For Sn3Se2S4 (Cm), the biaxial strain in the (001) plane was sought at which the mean nearest-neighbour distance equalled 2.5765 Å to within 0.0010 Å. The runs used r2SCAN+D3(BJ) in VASP. Only the settings -2.25, -1.5, -0.75 and 0 % were available for the runs.

The first run, at 0 %, gave 2.5970 Å. Because stretching a crystal usually moves its atoms apart, a result that was too high indicated which side to search next. The workflow ran -0.75 % and obtained 2.5900 Å.

A linear estimate from the last two runs put the target at about -2.20 %, so the next run was made at the nearest available setting, -2.25 %. It gave 2.5762 Å. The result lay close enough to the target of 2.5765 Å, so the search stopped here.

All runs were recorded in the following table in the sequence in which they were made.

| strain (%) | mean nearest-neighbour distance (Å) |
|---|---|
| 0 | 2.5970 |
| -0.75 | 2.5900 |
| -2.25 | 2.5762 |